We look for a mean nearest-neighbour distance of 2.51 Å, within 0.04 Å, among 13 crystals that contain gallium. The mean nearest-neighbour distance is calculated with revPBE+D3(BJ) in GPAW, one candidate at a time.

The table below gives the known mean atomic mass of each candidate.

```
candidate,structure,mean atomic mass (u)
Ga2AsP,Pmn2_1,61.3
GaAlSb2,P3m1,85.1
GaIn3AsN3,Amm2,66.4
Ga4SeS3,P3m1,56.8
AlGaH6,Imma,12.8
Al2GaSb3,P3m1,81.5
Ga2TeSe,P-6m2,86.5
Ga4P3N,P-4m2,48.2
AlGaBiSb,P3m1,106.9
Ga2SeS,P-6m2,62.6
GaH3,Fd-3m,18.2
GaBi,zinc blende,139.4
GaAs,rock salt,72.3
```

To choose, we use what earlier results show for crystals that contain gallium. Those with a higher mean atomic mass mostly have a larger mean nearest-neighbour distance as well.

1. First up is Ga2AsP, with a mean nearest-neighbour distance of 2.39 Å.
2. We are below the target. So we look for a higher mean atomic mass. GaIn3AsN3, at 66.4 u, gives 2.14 Å.
3. This is further from the target than before, even though GaIn3AsN3 was chosen by the rule of thumb. Clearly the mean atomic mass is not the only thing that matters. We keep going. We are below the target. So we look for a higher mean atomic mass. AlGaBiSb, at 106.9 u, gives 2.67 Å.
4. From the last two results, a straight line points to a mean atomic mass of roughly 94.7 u. We take Ga2TeSe, with 86.5 u, as the closest. It gives 2.51 Å.

The search is over after four runs: this crystal is the one we were looking for.